The strain along [001] under uniaxial stress at which Si8GeSn3 (Cm) attains a specified mean nearest-neighbour distance

For Si8GeSn3 (Cm), the question is which strain along [001] under uniaxial stress yields a mean nearest-neighbour distance of 2.422 Å, within 0.001 Å. The answer is sought through r2SCAN calculations performed with VASP. Only the settings -2.25, -1.5, -0.75 and 0 % are accessible to the calculations.

The first run, at -0.75 %, gives 2.418 Å. At this stage the result is too low. It is known that stretching a crystal usually moves its atoms apart. The search therefore moves to 0 %, where the value is 2.422 Å. This lies within the tolerance, and the search ends here.